The mean nearest-neighbour distance of Ca4LiGaAs4 (Cm) depends on the share of Ca replaced by Sr. Which share of Ca replaced by Sr gives 2.7353 Å, within 0.0020 Å? PBE calculations in the unnamed code are used to find out. Runs are available only at 0, 25, 50, 75 and 100 %.

First run: 100 %, giving 2.7709 Å.

The first run sat at an extreme setting and came out too high. That leaves settings on one side only. 75 % is next. It gives 2.7397 Å.

That step was too small. The next run goes further, to 25 %. It gives 2.7029 Å.

Since the target falls between the runs at 25 % and 75 %, 50 % is tried next. It gives 2.7355 Å.

This meets the target of 2.7353 Å. No further runs.

For exactly 2.7353 Å, interpolation between runs gives about 49.8 %.